Screening films with (110) faces for one particular ionisation energy

Here are 15 films with (110) faces. We want one whose ionisation energy comes to 5.673 eV, within 0.200 eV. Candidates are calculated one after another with LAK in VASP. These calculations start from structures relaxed with r2SCAN. Each candidate's band gap is already known from past calculations. The table gathers them in one place.

| candidate | crystal structure | film | band gap (eV) |
|---|---|---|---|
| TiO2(110) | I4_1/amd | 5.3 Å | 3.358 |
| BSi2As(110) | I-42d | 3.6 Å | 0.446 |
| Nb2O5(110) | C2/m | 7.3 Å | 3.219 |
| BeSiAs2(110) | I-42d | 7.5 Å | 0.902 |
| NbN(110) | I4_1md | 7.1 Å | 0.215 |
| TiCoSb(110) | half-Heusler | 12.5 Å | 0.389 |
| SnSeS(110) | Imma | 5.3 Å | 1.466 |
| SrSe(110) | rock salt | 13.2 Å | 2.389 |
| Li4HN(110) | I4_1/a | 6.8 Å | 1.871 |
| AlN(110) | zinc blende | 4.7 Å | 2.052 |
| AlPO4(110) | C222_1 | 10.2 Å | 5.911 |
| HgS(110) | zinc blende | 10.4 Å | 0.893 |
| SrCaTe2(110) | P4/mmm | 16.2 Å | 2.301 |
| InSb(110) | zinc blende | 6.9 Å | 0.473 |
| ZnO(110) | rock salt | 9.1 Å | 0.537 |

For films with (110) faces, the band gap and the ionisation energy tend to rise together. Earlier results show that a larger band gap mostly means a higher ionisation energy. The search follows that hint. We start with SnSeS(110). The calculation gives 5.976 eV. That is too high, so the next candidate should have a smaller band gap. The choice is BeSiAs2(110), whose band gap is 0.902 eV. It gives 5.538 eV. It lies within the tolerance, so this is the crystal that was sought. The search took two runs.